Aim: find the biaxial strain in the (001) plane at which GaAlSb2 (P-4m2) has a volume per atom of 29.22 Å³ (tolerance 0.03 Å³). Method: PET-OMat-S+D3(BJ), run in UPET. Possible settings for the runs: 0, +0.75, +1.5 and +2.25 % only.

Began at 0 % and got 29.00 Å³. As the value is too low and stretching a crystal usually gives it more volume, the search moves to +0.75 %. This gives 29.22 Å³. Inside the tolerance, so search finished. Total: two runs.